Here we search 14 crystals that contain titanium for a formation energy of -0.5846 eV/atom, allowing 0.1000 eV/atom. The calculations use LDA in VASP and treat one candidate at a time.

The following table shows the mean atomic mass for all candidates, taken as known.

```
candidate     structure  mean atomic mass (u)
Sr2TiNbO6        P4/mmm                    41
TiAlCu2            P4mm                    50
TiTaRu2         Heusler                   108
TiCo6Si2Ge4       P-6m2                    58
Sr2TiMnO6         Fm-3m                    37
MgTiN2             P3m1                    25
TiCu          CsCl type                    56
HfTiPb2O6          Pmm2                    74
Ca2ZrTiO6          I4/m                    32
Ti4TaC5          I4/mmm                    43
La2Ti3Ag2O10     I4/mmm                    47
HfTiO4           Pmc2_1                    48
HfTi3Si4         P2_1/m                    54
Sr2TiTaO6        P4/mmm                    50
```

To choose among the candidates, we use a trend seen in earlier results for crystals that contain titanium: those with a higher mean atomic mass mostly show a higher formation energy.

The first candidate is HfTiO4, and its formation energy comes out as -3.5238 eV/atom. Since the value is too low, the next candidate should have a higher mean atomic mass. We take TiTaRu2, with 108 u, which gives -0.5252 eV/atom. That matches the target of -0.5846 eV/atom, so this is the crystal we wanted, and the search is complete after two runs.